We seek a crystal with an ionisation energy of 5.0 eV, within 0.1 eV, among 8 sheets that contain indium. Each candidate is calculated in turn with PBE+D3(BJ), using the unnamed plane-wave code. The starting point is the band gap of each candidate, taken from earlier calculations. The table lists them.

| candidate | form | band gap (eV) |
|---|---|---|
| GaIn3Se3S | 2 layers | 1.146 |
| In2Se3 | single layer | 1.252 |
| InTe | parallel, Te over a hollow | 0.974 |
| Ga3InSe4 | 2 layers | 1.302 |
| In2SeS | single layer | 1.741 |
| InSe | turned 180°, Se over In | 1.074 |
| InS | 4 layers | 1.052 |
| GaIn2Se3 | single layer | 1.732 |

Earlier work on sheets that contain indium links the band gap to the ionisation energy. Where the band gap is larger, the ionisation energy is mostly higher as well. This guides the selection. For the first candidate, Ga3InSe4, the ionisation energy is 5.6 eV. The result is above the target. Moving to a smaller band gap leads to InTe, whose band gap is 0.974 eV. The calculation gives 5.0 eV. With this result the sought crystal is found. The search is complete.